Target for this search: an effective electron mass of 0.28 mₑ, within 0.01 mₑ, among 8 crystals that contain potassium. Candidates are calculated in turn with TASK in GPAW 26.7.0. These results rest on structures relaxed earlier with PBEsol. Earlier calculations already provide minimum direct gap for all candidates, summarised in this table.

| candidate | minimum direct gap (eV) |
|---|---|
| K3TeF (Pm-3m) | 5.182 |
| KLaS2 (R-3m) | 4.213 |
| KLiHgTe2 (I-4m2) | 1.515 |
| KLiZnTe2 (I-4m2) | 3.083 |
| KInS2 (R-3m) | 3.566 |
| KLiCdTe2 (I-4m2) | 2.814 |
| KLiMgTe2 (I-4m2) | 4.110 |
| KF (rock salt) | 10.075 |

Among crystals that contain potassium, a larger minimum direct gap has mostly gone with a larger effective electron mass in earlier results, and the choice here follows this. A first calculation on KLiMgTe2 yields 0.37 mₑ. Since the result is above the target, KLiZnTe2 is chosen next for its smaller minimum direct gap of 3.083 eV. Its result is 0.27 mₑ. The search is complete after two runs, since this crystal meets the target.